# Which of the crystals of space group P3m1 has the desired Debye temperature

The aim of this search is to find which of 12 crystals of space group P3m1 has a Debye temperature of 760.6 K, within 20.0 K. The Debye temperature is calculated with PBEsol in Quantum ESPRESSO for one candidate at a time.

The table below lists the candidates together with their mean atomic mass, which is already known.

```
candidate  mean atomic mass (u)
SrAlGeH                      47
AlGa2N3                      35
Si3Ge                        39
HfMoN                        96
Ag2ICl                       95
GaBPN                        31
GaIn2AsP2                    73
TiWC                         81
Al2GaP3                      36
InAlSb2                      96
GaBSbP                       58
AlBSbP                       48
```

Earlier results for crystals of space group P3m1 indicate that a higher mean atomic mass mostly goes together with a lower Debye temperature. The choice of candidates was based on this.

The first calculation is made for AlBSbP and gives 465.5 K. As this is below the target, the next candidate is GaBPN, whose mean atomic mass of 31 u is lower. Its calculation yields 750.2 K. Since this lies within the tolerance, the crystal in question is the one sought, and the search stops after two runs.